The task is to find which of 14 crystals that contain selenium has a formation energy of -0.75 eV/atom, within 0.04 eV/atom. We shall calculate the formation energy with SevenNet-0+D3(BJ) in SevenNet 0.13.0, taking one candidate after another.

Here is the volume per atom of each candidate, as found in earlier calculations.

```json
[
  {"candidate": "HfPtSnSe6 (P3m1)", "volume per atom (Å³)": 23.5},
  {"candidate": "GaIn3Se3S (P3m1)", "volume per atom (Å³)": 27.5},
  {"candidate": "Ga8Se7S (P3m1)", "volume per atom (Å³)": 24.4},
  {"candidate": "Cd5PbSe3S3 (Cm)", "volume per atom (Å³)": 28.1},
  {"candidate": "Bi4Te4SeS (P2/m)", "volume per atom (Å³)": 31.1},
  {"candidate": "Zr2HfTiSe8 (I-42m)", "volume per atom (Å³)": 22.7},
  {"candidate": "Zn7Se3S4 (R3m)", "volume per atom (Å³)": 20.8},
  {"candidate": "ScSb3Te3Se3 (R3m)", "volume per atom (Å³)": 28.1},
  {"candidate": "Zn2HgSeS2 (Imm2)", "volume per atom (Å³)": 22.5},
  {"candidate": "ZrTiSe2S2 (P3m1)", "volume per atom (Å³)": 20.9},
  {"candidate": "Zn4TeSe3 (P3m1)", "volume per atom (Å³)": 24.1},
  {"candidate": "ZrHf2Se4S2 (Cm)", "volume per atom (Å³)": 23.2},
  {"candidate": "Bi5SbSe6 (P3m1)", "volume per atom (Å³)": 29.0},
  {"candidate": "La2SeO2 (P-3m1)", "volume per atom (Å³)": 20.3}
]
```

In earlier results for crystals that contain selenium, the volume per atom and the formation energy mostly rise together, with a larger volume per atom going with a higher formation energy. This tells us which candidate to pick.

1. Our first calculation is for Ga8Se7S, and it gives -0.59 eV/atom.
2. We are above the target, so we go to Zn4TeSe3, whose volume per atom is smaller at 24.1 Å³. This gives -0.59 eV/atom.
3. Too high. Following the rule of thumb, we move to a smaller volume per atom and try HfPtSnSe6 (23.5 Å³), which gives -0.72 eV/atom.

This is close enough, so this crystal is our answer after three runs.